Runs with PET-OMAD-S in UPET are used to find the biaxial strain in the (001) plane at which the strain normal to the plane of MgCu2 (cubic Laves) equals 2.2 % within 0.2 %. Calculations are available only at the following settings: -2, -1, +1 and +2 %.

A first calculation at -1 % yields 1.0 %. So far the result is too low. It is known that a crystal that is stretched in a plane usually gets thinner across it. The search therefore continues with -2 % and obtains 2.1 %. The result is close enough to the target of 2.2 %, and the search stops here.